For In6SbAs4P (Cm), we look for the share of In replaced by Al giving a mean nearest-neighbour distance of 2.5771 Å, accepting results within 0.0300 Å. The calculations use SevenNet-0 in SevenNet 0.13.0. Runs are possible at 0, 33.3, 50, 83.3 and 100 % and at no other setting.

The search begins with a run at 33.3 %. The result is 2.5251 Å. Since the value is too low and one run gives no sense of direction, 50 % is tried next. The result is 2.5037 Å. The value has moved further from the target, so the search continues on the other side, at 0 %. The result is 2.6521 Å. Neither 0 % nor 33.3 % gives a result within the tolerance, although the target of 2.5771 Å lies between their values and no setting exists between them. The best available is 33.3 % with 2.5251 Å. By straight-line interpolation, the target would be reached at about 20 %.